Candidates from crystals of space group P1 for a given density

Goal: among 15 crystals of space group P1, find one with a density of 9.541 g/cm³ (tolerance 0.200 g/cm³). Each candidate is calculated separately in the unnamed plane-wave code at the r2SCAN level. Already available for all candidates is the mean atomic mass:

| candidate | mean atomic mass (u) |
|---|---|
| Ge3SnSe2S6 | 57.24 |
| TaNbSe5 | 95.53 |
| PtPb3P2 | 146.44 |
| Zn4Cd8Te4SeS7 | 82.27 |
| MgZnSn6O8 | 58.12 |
| Al4Ga4Si3GeO20 | 26.99 |
| Al5InSbAs3P2 | 54.85 |
| AlGaIn2Se3S3 | 65.94 |
| In2Se2S | 83.93 |
| InCuSeS | 72.35 |
| SiGe2SnO8 | 35.00 |
| PdPt3Te7Se | 138.65 |
| LuYAl6O12 | 30.89 |
| YAl6GaO12 | 25.63 |
| ScInSiGeO7 | 33.86 |

Among crystals of space group P1, a higher mean atomic mass mostly goes with a higher density, according to earlier results. The choice follows this.

1. The first calculation, for Ge3SnSe2S6, gives 3.595 g/cm³.
2. The result is below target. Next comes PdPt3Te7Se, whose mean atomic mass is higher at 138.65 u, and it gives 9.619 g/cm³.

That matches. Search done after two runs.